**Which pressure brings CsGaO2 (Fd-3m) to the wanted band gap**

You wanted to know at which pressure CsGaO2 (Fd-3m) has a band gap of 3.18 eV, to within 0.05 eV. I ran LDA in GPAW 26.7.0 at several settings to find out. Keep in mind that the calculations can only be done at 0, 5, 10 and 15 GPa.

The first run, at 0 GPa, gave 2.80 eV. Because the starting run was at the edge of the settings and fell short, the candidates narrowed to one side. Running 5 GPa gave 3.20 eV. With 3.20 eV at 5 GPa, the target of 3.18 eV is reached, in two runs altogether.